Strain along [001] under uniaxial stress required for a given volume per atom of Zn2SiGeN4 (Pc)

Calculations with PBEsol in VASP are used to find the strain along [001] under uniaxial stress that brings the volume per atom of Zn2SiGeN4 (Pc) to 10.903 Å³ within 0.008 Å³. Only the following settings can be evaluated: -1, 0, +1 and +2 %.

The starting point is 0 %. The result there is 10.790 Å³. The value so far is too low. Since stretching a crystal usually gives it more volume, the next run uses +1 %, which gives 10.844 Å³. From a straight line through the previous two points, the target should be reached at roughly +2.1 %. The next run, at +2 %, gives 10.900 Å³. This satisfies the tolerance, and the search is concluded.

For reference, the complete set of runs is tabulated below in the sequence in which they were carried out.

```
strain (%)  volume per atom (Å³)
0                         10.790
1                         10.844
2                         10.900
```